This report tracks a search: we vary the strain along [0001] under uniaxial stress for ScAlIn2O6 (R3) until its mean nearest-neighbour distance reaches 1.9774 Å within 0.0006 Å, calculating with PET-OMAD-S in UPET. We restrict the search to -4.5, -3, -1.5 and 0 %, since the setup allows runs at these settings only.

We begin with a run at -4.5 %, which gives 1.9743 Å. The last run leaves the value too low. It is known that stretching a crystal usually moves its atoms apart. Accordingly, the next run takes -3 %, giving 1.9778 Å. We meet the target of 1.9774 Å at -3 %, with 1.9778 Å. This takes two runs altogether.